Which of the crystals that contain boron has the wanted band gap

Calculations with PBEsol in SIESTA are used to search 11 crystals that contain boron. The target is a band gap of 2.830 eV, with a tolerance of 0.100 eV. One candidate is calculated at a time. The geometries were not relaxed with the same method. They had been relaxed with HSE06 in advance.

Each candidate is listed with its mean atomic mass, which is known beforehand.

```
candidate       structure  mean atomic mass (u)
CuBS2               I-42d                  34.6
GaAg2BS4              I-4                  53.1
Mg3BN3             P4/mmm                  18.0
ScB3N4              P-43m                  16.7
CuBSeS         I2_12_12_1                  46.3
CuBSe2              I-42d                  58.1
InAg2BS4              I-4                  58.7
Na2BH4ClO4         P4/nmm                  13.4
Ga2B3N5                Cm                  24.2
Na4InBH8Cl2O8       P-4m2                  17.7
Al3B3SbP2N3          P31m                  28.3
```

Earlier results suggest a rule that holds for crystals that contain boron. Where the mean atomic mass is higher, the band gap is mostly smaller. We follow this rule in choosing candidates.

First, InAg2BS4 is calculated. Its band gap is 1.147 eV. The result lies below the target. We therefore turn to a crystal with a lower mean atomic mass: Al3B3SbP2N3, at 28.3 u. Its value is 0.594 eV. Against expectation, Al3B3SbP2N3 moved away from the target. The mean atomic mass is a useful guide, but not a complete one. We proceed. To raise the result, a candidate with a lower mean atomic mass is selected: ScB3N4 (16.7 u), giving 2.808 eV. The search is complete after three runs. This is the crystal sought.